The search concerns 15 crystals that contain oxygen, and the goal is a volume per atom of 13.53 Å³, within 0.30 Å³. With r2SCAN in the unnamed plane-wave code, the candidates are calculated one at a time.

Already available for all candidates is the mean atomic mass, listed in the following table.

```
candidate     structure  mean atomic mass (u)
NiSb2O6           P-31m                 44.25
Sc2Zn2GaInO8         Cm                 38.09
YAuO2          P6_3/mmc                 79.47
Ba2NbPbO6          Amm2                 67.08
BaSr3Sb2O          I4mm                 94.24
MgMnW2O8             P2                 47.91
SrMgO2           P4/mmm                 35.98
LuAl2GaO6            R3                 39.47
HfGe2SnO8           I-4                 47.54
BaNb2PbO6        P4/mmm                 62.63
ZrSiGe2O8          Amm2                 32.71
Ba6Pt5O15           R32                 78.44
LuAl3O6              R3                 35.19
ZrSnPb2O6          I4mm                 72.03
LiPb2BiO6        P4/mmm                 72.63
```

Within crystals that contain oxygen, earlier results show the volume per atom mostly rising as the mean atomic mass does, so that a higher mean atomic mass points to a larger volume per atom. This guides the selection.

For Ba2NbPbO6, the first candidate, the calculation gives 16.29 Å³.

Above the target as it is, this result calls for a crystal with a lower mean atomic mass. The choice falls on BaNb2PbO6, with 62.63 u, which gives 13.57 Å³.

Since this falls within the tolerance, the search is complete and this crystal is the answer.